We look for the strain along [010] under uniaxial stress that brings the mean nearest-neighbour distance of HfTiO4 (Pmn2_1) to 1.8768 Å. A deviation of 0.0005 Å is allowed. The method is PBEsol, in VASP. Runs are possible only at -3, -1.5, 0, +1.5 and +3 %.

Start at 0 %. The result is 1.8829 Å. So far the value is too high. Since stretching a crystal usually moves its atoms apart, we move to −3 %. The result is 1.8766 Å.

This is within the tolerance of the target value. We stop here after two runs. Interpolation between the runs puts exactly 1.8768 Å at about −2.90 %.